Which of 13 crystals that contain rhodium has a Fermi velocity of 6.94 ×10⁵ m/s, within 0.20 ×10⁵ m/s? To find out, the Fermi velocity is calculated with HSE06 in the unnamed code, one candidate at a time. The following table lists the volume per atom of the candidates, known from earlier calculations.

```
candidate              volume per atom (Å³)
PtRh (P4/nmm)                          14.3
PtRh3 (I4/mmm)                         13.9
VRh3 (Cu3Au type)                      13.2
NbRhIr2 (P4/mmm)                       14.5
NbRh3 (Cu3Au type)                     14.2
Cu2Rh (CdI2 type)                      12.6
RhPb (NiAs type)                       20.3
Al2RhIr (Heusler)                      13.2
PtRhSi (half-Heusler)                  14.6
In2Rh (antifluorite)                   21.0
Pt2Rh (I4/mmm)                         14.6
NbNi2Rh (P4/mmm)                       12.8
Rh2WMo (P4/mmm)                        14.3
```

Among crystals that contain rhodium, a larger volume per atom has mostly gone with a higher Fermi velocity in earlier results, and the search uses this to pick candidates.

Calculated first, Al2RhIr yields a Fermi velocity of 5.90 ×10⁵ m/s. Since the result is too low, the search turns to Rh2WMo, whose volume per atom is larger at 14.3 Å³. Its result is 8.58 ×10⁵ m/s. If the last two results are joined by a straight line, the target falls at a volume per atom of roughly 13.6 Å³. Of the remaining crystals, PtRh3 (13.9 Å³) is nearest, and it yields 5.51 ×10⁵ m/s. The value is below the target, so the next choice is NbRh3, with a larger volume per atom of 14.2 Å³, and it gives 6.91 ×10⁵ m/s. That matches the target of 6.94 ×10⁵ m/s within the tolerance, so the search ends with this crystal.